**Screening crystals of space group R3m for a target minimum direct gap**

The minimum direct gap of 12 crystals of space group R3m is calculated one by one with r2SCAN (GPAW) until one reaches 0.85 eV within 0.05 eV. Relaxation was done separately, with PBE+D3(BJ). Candidates with their known mean atomic mass:

```
candidate	mean atomic mass (u)
BiSbTe3	142.7
Mg2PBr	39.9
Mg2PI	51.6
ZrTeSe	99.3
LiAsNF	28.7
WSe2	113.9
AgAsNF	53.9
BiSbTeSe2	123.3
ZrSeS	67.4
Bi2Te2Se	150.4
MoSeS	69.0
WTeS	114.5
```

Previous results for crystals of space group R3m: higher mean atomic mass, mostly smaller minimum direct gap. Used to order the candidates.

Start with Mg2PI: 1.69 eV.

Above target. The next candidate, ZrTeSe, has a higher mean atomic mass of 99.3 u and returns 0.83 eV.

This is the crystal sought. Search closed.